## Target elastic constant C11 among crystals that contain selenium

We screen 10 crystals that contain selenium for an elastic constant C11 of 85.67 GPa, within 2.00 GPa, calculating one candidate after another with Stillinger-Weber in LAMMPS.

Earlier calculations give the volume per atom of each candidate, listed below.

```
candidate	structure	volume per atom (Å³)
Hg2TeSe	P-4m2	30.8
Hg8SeS7	P3m1	25.5
Zn3CdSe2S2	R3m	22.5
Zn4Te3Se	P-43m	26.9
Cd3SeS2	I-4m2	25.8
Zn4HgSe2S3	R3m	22.0
Zn2SeS	R3m	21.4
ZnHg2SeS2	I-4m2	24.1
Zn5CdTe3Se3	P3m1	26.3
Zn2CdTe2Se	I-4m2	28.1
```

Among crystals that contain selenium, a larger volume per atom has mostly gone with a lower elastic constant C11 in earlier results. The search uses this as a guide.

The first candidate is ZnHg2SeS2, with an elastic constant C11 of 103.85 GPa.

The result is too high. Next is Zn4Te3Se, whose volume per atom is larger (26.9 Å³), giving 91.38 GPa.

Linear estimation from the last two results suggests a volume per atom near 28.2 Å³. Among the remaining crystals, Zn2CdTe2Se with 28.1 Å³ is closest and gives 81.68 GPa.

Search outcome: none found. The rule guiding the search, together with the values obtained so far, points to a volume per atom from 26.9 Å³ to 28.1 Å³. None of the remaining candidates lies in this interval. The nearest value, 81.68 GPa, was obtained for Zn2CdTe2Se.